### Selection among crystals of two elements of a crystal with a prescribed elastic constant C12

An elastic constant C12 of 87 GPa, within 3 GPa, is to be found among 12 crystals of two elements. Calculations with PBE+D3(BJ) in Quantum ESPRESSO are carried out for one candidate at a time.

From earlier calculations, the volume per atom is known for each of the candidates. The table below gives these values.

| candidate | structure | volume per atom (Å³) |
|---|---|---|
| SrCl2 | fluorite | 27.99 |
| MgO | rock salt | 9.32 |
| CdCl2 | CdI2 type | 25.01 |
| SnSe2 | CdI2 type | 25.49 |
| InAs | zinc blende | 28.39 |
| MgBr2 | CdI2 type | 26.37 |
| InTe | P-6m2 | 34.99 |
| InP | zinc blende | 25.65 |
| LaS | rock salt | 24.62 |
| InN | wurtzite | 15.78 |
| HgTe | P3_221 | 30.24 |
| SnS2 | P6_3mc | 22.54 |

In earlier results for crystals of two elements, the elastic constant C12 mostly falls as the volume per atom rises, a larger volume per atom going with a lower elastic constant C12. This trend guides the selection.

The calculation is first performed for MgBr2, yielding an elastic constant C12 of 16 GPa. Since the value falls short of the target, a candidate with a smaller volume per atom is chosen, namely MgO (9.32 Å³). The calculation yields 88 GPa. This crystal meets the target of 87 GPa within the tolerance and is thus the one that was sought. The search required two runs.